We have 10 crystals of space group P6_3/mmc. We look for one with a density of 11.32 g/cm³, within 0.40 g/cm³. Each candidate is calculated separately with r2SCAN, using the unnamed code. Each candidate comes with a known mean atomic mass, shown in the table.

```
candidate,mean atomic mass (u)
Hf,178
Tl,204
Sb,122
BeTe,68
Sn,119
Hf2O,124
NbH2,32
Zr3O,72
NaH,12
Zr,91
```

What do earlier results tell us? For crystals of space group P6_3/mmc, the density is mostly higher when the mean atomic mass is higher. We pick candidates with this in mind. The search begins with NaH, which gives 1.22 g/cm³. Too low. We move to a higher mean atomic mass and choose Tl (204 u). This gives 11.34 g/cm³. This crystal meets the target of 11.32 g/cm³. We stop after two runs.